Finding which of the crystals of four elements reach a wanted band gap

Among 13 crystals of four elements, a crystal with a band gap of 4.6 eV is sought, with a tolerance of 0.2 eV. Each candidate is calculated in turn, using HSE06 in VASP. The crystal structures had been relaxed with PBE before these calculations. The following table lists the mean atomic mass, which is known for every candidate.

```
candidate          mean atomic mass (u)
Cd2SnSeS2 (P3m1)                     81
Ba2TaBiO6 (Fm-3m)                    76
Zn6AlGa3O12 (Pm)                     37
LaGa3B4O12 (R32)                     29
BaSrHf2O6 (Imm2)                     68
ZnCd3Se2S2 (Pm)                      78
Hf2Si2SeS (P4mm)                     87
Al2In2AsP3 (Pmm2)                    56
Zr2HfTiO8 (Pm)                       45
MgCdTeS (R3m)                        74
Sc2BeP2S (P-6m2)                     32
MgCdSn2O4 (Amm2)                     55
Cs2CuAsI6 (Fm-3m)                   117
```

For crystals of four elements, earlier results link mean atomic mass and band gap. Those with a higher mean atomic mass mostly have a smaller band gap. This relation guides the choice.

The first calculation is for ZnCd3Se2S2. It yields a band gap of 1.6 eV. Being below the target, this calls for a candidate with a lower mean atomic mass. Zr2HfTiO8, at 45 u, gives 4.6 eV. The result meets the target of 4.6 eV within the tolerance. This crystal is the one sought, and the search ends after two runs.